## A target Debye temperature among crystals of three elements

Which of 10 crystals of three elements has a Debye temperature of 407.8 K, within 10.0 K? We calculate the Debye temperature for one candidate at a time with GFN1-xTB in tblite.

For every candidate we already know the mean atomic mass, given in the following table.

```
candidate  structure  mean atomic mass (u)
HfSi5N8          I-4                    31
Si4Ge3Sn       Pm-3m                    56
Si6Ge5Sn        P31m                    54
B4BiP3          Amm2                    43
Si3Ge4Sn3        R3m                    73
GaInP2          P3m1                    62
VGa3O7           R3m                    34
Si2Ge5Sn3        R3m                    78
ScGa3O6          R-3                    35
Al3Ga4As7        R3m                    63
```

Earlier results for crystals of three elements show that those with a higher mean atomic mass mostly have a lower Debye temperature, and we use this to guide the choice.

Our first choice is GaInP2. Its Debye temperature is 319.2 K. The result is below the target, so we pick a crystal with a lower mean atomic mass. Si6Ge5Sn, at 54 u, gives 357.4 K. Drawing a straight line through the last two points, we expect the target at a mean atomic mass of roughly 43 u. B4BiP3, with 43 u, is nearest among those left. Its result is 614.2 K. After three runs, the search stops without finding the crystal. The rule behind the search places its mean atomic mass between 43 u and 54 u, and no candidate left untried has a value there. The nearest we came was Si6Ge5Sn, with 357.4 K.